What biaxial strain in the (001) plane gives Al6Co2RhRu3 (Cm) a volume per atom of 12.29 Å³, within 0.03 Å³? PBE calculations in CP2K provide the answer. The choice is limited to -3.6, -2.4, -1.2 and 0 %, since runs are possible only there.

Starting at 0 %, the value is 12.91 Å³. The value so far is too high. Since stretching a crystal usually gives it more volume, the next setting is −2.4 %, which gives 12.49 Å³. A straight line through the last two runs reaches the target at about −3.5 %. The nearest available setting, −3.6 %, gives 12.28 Å³. This is within the tolerance, so the search ends after three runs.